## Finding the biaxial strain in the (0001) plane at which Zn3Hg3SeS5 (P3m1) reaches a set density

I search for the biaxial strain in the (0001) plane that gives Zn3Hg3SeS5 (P3m1) a density of 6.443 g/cm³ (tolerance 0.010 g/cm³), calculating with Stillinger-Weber in LAMMPS. My calculations are restricted to -2, -1, 0, +1 and +2 %, so the answer has to come from those runs.

The first setting I try is 0 %. Result: 6.300 g/cm³.
The last result is too low, and stretching a crystal usually lowers its density. I therefore chose -2 % as the next setting. Result: 6.437 g/cm³.
That is inside the tolerance, and I need no further runs.